I was looking for one among 13 crystals of space group R3m with a minimum direct gap of 2.2 eV, to within 0.1 eV. Each candidate was calculated in turn in VASP 6.6.1 using r2SCAN+rVV10. For every candidate the mean atomic mass was already available, as listed below.

| candidate | mean atomic mass (u) |
|---|---|
| ScBN2 | 20.95 |
| Ge4SnTe4Se | 99.86 |
| Sb2TeSe2 | 105.81 |
| SnSb2Te2Se2 | 110.77 |
| GeSe | 75.80 |
| MgHgS2 | 72.25 |
| ScGaN2 | 35.67 |
| AsPTe2Se | 88.01 |
| CsGeCl3 | 62.38 |
| SnPbO3 | 74.78 |
| ScAlN2 | 24.99 |
| ScInN2 | 46.95 |
| SiP | 29.53 |

I relied on a trend seen in earlier results for crystals of space group R3m: a higher mean atomic mass mostly came with a smaller minimum direct gap.

My first pick was AsPTe2Se, with a result of 0.6 eV. That was too low, so I took a crystal with a lower mean atomic mass next: ScInN2, with a mean atomic mass of 46.95 u. It gave 1.7 eV. Joining the last two results with a straight line gave about 28.29 u for the mean atomic mass needed. I picked SiP (29.53 u), the nearest one left, and got 2.2 eV. With this crystal inside the tolerance, the search was complete after three runs.